I want to know at what pressure the volume per atom of Rb2InAgF6 (Fm-3m) comes to 16.38 Å³, within 0.20 Å³, and I determine this from r2SCAN calculations run in the unnamed code. I can run the calculation at -2, -1, 0, 0.9, 2.1, 4.5, 9, 15, 22.5 and 30 GPa and at no other setting.

Starting point: -2 GPa, with a result of 18.54 Å³. The value so far is too high. Since pressure lowers the volume per atom, I moved to 4.5 GPa, which gave 16.49 Å³. The run at 4.5 GPa gives 16.49 Å³ and meets the target. In total I needed two runs.